Which of the crystals of space group P-6m2 reaches a target minimum direct gap

Among 10 crystals of space group P-6m2, we look for a crystal whose minimum direct gap equals 4.04 eV within 0.10 eV. Each candidate is calculated in turn with LDA in VASP. The following table gives the formation energy of each candidate as obtained in earlier calculations.

```
candidate,formation energy (eV/atom)
WMoS4,-1.06
LaScO3,-3.56
KCdCO3F,-1.98
AlGaIn2S6,-0.73
TiSiO4,-3.19
Lu2ScAlO6,-3.88
ScAlN2,-1.75
GaBAsN,0.10
AlBN2,-0.65
NaZnCO3F,-1.95
```

For crystals of space group P-6m2, earlier results link a higher formation energy to a smaller minimum direct gap in most cases, which directs the search. A first calculation for AlBN2 gives 2.33 eV. This is too low, so we turn to a crystal with a lower formation energy: TiSiO4, with -3.19 eV/atom, gives 4.02 eV. With this result, the search finds the crystal that matches the target of 4.04 eV.